Using PBEsol in VASP, runs on KCdSb (P4/nmm) are made at several values of thickness of a film with (100) faces until the electron affinity comes to 2.4 eV, within 0.1 eV. Calculations could be carried out only at the following settings: 4.8, 9.6, 14.4 and 19.2 Å.

The series began at 14.4 Å, with a result of 2.9 eV.

As the value is too high and the direction is not yet known, a second point was calculated at 19.2 Å. The result was 3.0 eV.

The direction taken was wrong. The next calculation, at 9.6 Å on the other side, gave 2.8 eV.

The direction was correct but the step too small. Continuing to 4.8 Å gave 2.4 eV.

The target is thus met within the tolerance, and the search concludes.

The table below records each of these runs in the sequence in which it was performed.

```
thickness (Å)  electron affinity (eV)
14.4                              2.9
19.2                              3.0
9.6                               2.8
4.8                               2.4
```